Which of 10 crystals of space group C2/m has an effective electron mass of 0.31 mₑ within 0.03 mₑ? To answer this, candidates were calculated one after another using r2SCAN+rVV10 as implemented in VASP. All calculations used structures that had been relaxed beforehand with r2SCAN. Earlier calculations provide the band gap for every candidate. These values are collected in the following table.

```
candidate	band gap (eV)
ScAl2Ag3O6	2.0
La2LuAlO6	4.2
La2ScAlO6	4.5
Pb2SO5	3.5
Y2Si2Se7	0.8
MgMnO2	2.2
La2AlBiO6	2.7
YSc6InN8	0.8
La2YAlO6	4.4
Mg2TaN3	1.5
```

The choice of the next candidate draws on earlier results for crystals of space group C2/m, in which a larger band gap was mostly accompanied by a larger effective electron mass.

We began with La2ScAlO6, obtaining an effective electron mass of 0.89 mₑ. Since the result is too high, a candidate with a smaller band gap was selected, namely ScAl2Ag3O6 (2.0 eV), which gives 0.52 mₑ. The value lies above the target. The next candidate, Y2Si2Se7, has a smaller band gap of 0.8 eV and yields 0.32 mₑ. This crystal is therefore the one sought, and the search ends here.